**A search over the share of Ge replaced by Hf for a desired formation energy in Ge3SnO8 (P2)**

Calculations with r2SCAN in VASP 6.6.1 are used to find the share of Ge replaced by Hf at which the formation energy of Ge3SnO8 (P2) matches −1.8628 eV/atom, with a tolerance of 0.0800 eV/atom. Runs were possible at 0, 33.3, 66.7 and 100 % only, and the discussion below is confined to these settings.

As a starting point, the calculation at 100 % gives −3.3902 eV/atom. The value obtained at the extreme setting used first is too low. This leaves only the settings on one side to be examined, beginning with 66.7 %, for which the calculation gives −2.8477 eV/atom. A straight line through the last two results reaches the target at about 6 %. The nearest available setting is 0 %, which gives −1.8158 eV/atom. At 0 %, the calculation gives −1.8158 eV/atom, which satisfies the target of −1.8628 eV/atom. In total, three runs were required.